# The effective hole mass across crystals that contain silicon: a search for a set value

This search looks for a crystal with an effective hole mass of 0.32 mₑ, within 0.05 mₑ, among 14 crystals that contain silicon. Each candidate is calculated separately with LDA as implemented in Quantum ESPRESSO.

Values of band gap for the candidates, as obtained in earlier calculations, are collected below.

```
candidate    structure  band gap (eV)
Cu2HgSiS4        I-42m          0.519
Si2GeN4         P2_1/m          3.799
ZrSiO4            Pmmn          2.499
HfTiSiGeO8       I-4m2          2.934
GeSiC2           P-4m2          1.441
ZrSiC2          P6_3mc          0.605
Si3SnO8           Immm          3.894
ZrSiN2O             Cm          2.718
Si5GeN8             Pm          4.065
HfSi2C3           P3m1          0.460
SiSnC3             R3m          0.343
ZrSi2GeN4O2         P1          3.327
Si9Ge              R3m          0.426
Li2SiN2         I4/mmm          0.681
```

Earlier results for crystals that contain silicon show that those with a larger band gap mostly have a larger effective hole mass. This guides the choice of candidates.

Starting with Si9Ge, the calculated effective hole mass is 0.21 mₑ. The result is too low. The next candidate therefore has a larger band gap: Li2SiN2, at 0.681 eV, which gives 1.25 mₑ. A straight line through the last two results places the target at a band gap of about 0.453 eV. Of the remaining candidates, HfSi2C3 comes closest, at 0.460 eV, and gives 0.27 mₑ. The result agrees with the target of 0.32 mₑ within the tolerance, and this crystal is therefore the one that was sought.